Change in volume per atom among chlorine-doped crystals

Among 15 chlorine-doped crystals, one with a change in volume per atom of 4.083 %, within 0.200 %, was sought. Candidates were calculated one after another with r2SCAN, using VASP 6.6.1. Values of distance to the site's neighbours from earlier calculations were available for all candidates and are given below.

```
candidate    crystal structure                      defect  mean distance to neighbours (Å)
TaNbCN                     R3m  Cl-doped, cell of 28 atoms                             2.58
SrCa4S5                   R-3m  Cl-doped, cell of 30 atoms                             2.98
Cd3Hg3Te4S2                 Pm  Cl-doped, cell of 24 atoms                             2.98
HfWO4                       Pc  Cl-doped, cell of 24 atoms                             2.49
NbN                  NiAs type  Cl-doped, cell of 36 atoms                             2.43
GaAgSe2                  I-42d  Cl-doped, cell of 32 atoms                             2.74
La3GaBr3                 Pm-3m  Cl-doped, cell of 28 atoms                             3.00
ZnCd4Se2S3                 R3m  Cl-doped, cell of 30 atoms                             2.79
PbSe2                   I4/mcm  Cl-doped, cell of 24 atoms                             2.96
Cs2Al2As2O7               Imm2  Cl-doped, cell of 26 atoms                             2.31
Hf4CN2                   I-4m2  Cl-doped, cell of 35 atoms                             2.49
PbSe                 rock salt  Cl-doped, cell of 32 atoms                             3.18
W2C                      P-31m  Cl-doped, cell of 27 atoms                             2.36
RbSn2AsBr2               P-6m2  Cl-doped, cell of 24 atoms                             3.27
HfTiO4                 P-42_1m  Cl-doped, cell of 24 atoms                             2.46
```

For chlorine-doped crystals, earlier results indicated that the change in volume per atom was mostly smaller where the distance to the site's neighbours was larger. This rule guided the search.

For the first candidate, Cl-doped HfTiO4, the result was 5.109 %.

Since the value exceeded the target, the next candidate was Cl-doped TaNbCN, with a larger distance to the site's neighbours of 2.58 Å. Its result was 3.506 %.

The value lay below the target, so Cl-doped HfWO4, with a smaller distance to the site's neighbours (2.49 Å), followed. It gave 4.016 %.

This crystal matched the target of 4.083 %, and the search was ended after three runs.